We wish to determine the share of Cd replaced by Zn for which Cd4Te2SeS (Pmm2) has a Poisson's ratio of 0.3426, allowing a tolerance of 0.0030. Each trial is a calculation with PBE, carried out in VASP. The search is restricted to the settings at which runs can be performed, namely 0, 25, 50, 75 and 100 %.

The calculation at 25 %, our starting point, gives 0.3336. Because the value is too low and its dependence on the setting is not yet known, a second run follows at 50 %. It gives 0.3210. A linear estimate from the last two results places the target near 7 %. We therefore run at 0 %, the nearest setting available, and obtain 0.3445. The result is within the tolerance, so the target of 0.3426 is met and no further runs are needed.